# Finding the biaxial strain in the (0001) plane that gives AlGa2In3P6 (P31m) the wanted in-plane stress

For AlGa2In3P6 (P31m), the in-plane stress should come to −3.29 GPa, within 0.30 GPa, and the task is to find the biaxial strain in the (0001) plane that does this. Calculations are made with PBEsol in the unnamed code. Runs are possible only at the following settings: -2, -1, +1 and +2 %.

At +2 % the result is 2.98 GPa. The value so far is too high. Since more stretching needs more tensile stress, the next run moves to −1 %, which gives −1.63 GPa.

A linear estimate from the last two points puts the target near −2.1 %. I run at −2 %, the closest setting, and get −3.37 GPa. This lies within the tolerance of the target, so the search ends here.